For Zn2Cd2Te2SeS (Amm2), we look for the biaxial strain in the (001) plane that brings the volume per atom to 27.431 Å³, allowing a deviation of 0.020 Å³, and we do so by running MACE-MPA-0+D3(BJ) calculations in MACE. The calculations, however, can be carried out only at -2.4, -1.6, -0.8 and 0 %, so any answer has to come from among these settings.

Starting at 0 %, we obtain 27.575 Å³. To correct a value that is too high, we use the fact that stretching a crystal usually gives it more volume. It points to −1.6 % as the next setting, for which we find 27.262 Å³.

By a linear estimate from the last two runs, the target should lie at about −0.74 %. The run at −0.8 %, the nearest setting available, gives 27.423 Å³. Since this is within the tolerance of the target, the search ends at this point.